### Searching crystals that contain magnesium for a given mean nearest-neighbour distance

The search covers 15 crystals that contain magnesium and seeks a mean nearest-neighbour distance of 2.6997 Å, within 0.0400 Å. Each step is one LDA calculation in Quantum ESPRESSO. The mean atomic mass of each candidate is already known:

```
candidate      structure  mean atomic mass (u)
MgCdSe2             P3m1                 73.66
MgS                  R3m                 28.18
MgCdS2              P3m1                 50.21
MgZn           CsCl type                 44.84
Mg2AgPdSb2         P-4m2                 84.40
MgTe            wurtzite                 75.95
Mg2ZnO3            P-3m1                 27.00
MgGeN2              P3m1                 31.24
MgGeAsP       I2_12_12_1                 50.71
MgSn2O5             Cmcm                 42.71
Mg2Pb       antifluorite                 85.27
MgZnO2               R3m                 30.42
MgSe           rock salt                 51.64
Mg2RuH6            Fm-3m                 17.30
MgSiO3               R3c                 20.08
```

Since earlier results for crystals that contain magnesium mostly pair a higher mean atomic mass with a larger mean nearest-neighbour distance, the search is guided by the mean atomic mass.

1. The first candidate is Mg2ZnO3. Its mean nearest-neighbour distance comes out as 2.0815 Å.
2. The result is below the target. A higher mean atomic mass is needed, so MgCdSe2 (73.66 u) comes next and gives 2.5577 Å.
3. Too low, so next a crystal with a higher mean atomic mass: Mg2AgPdSb2, at 84.40 u. It gives 2.7022 Å.

That is the crystal we were looking for, found after three runs.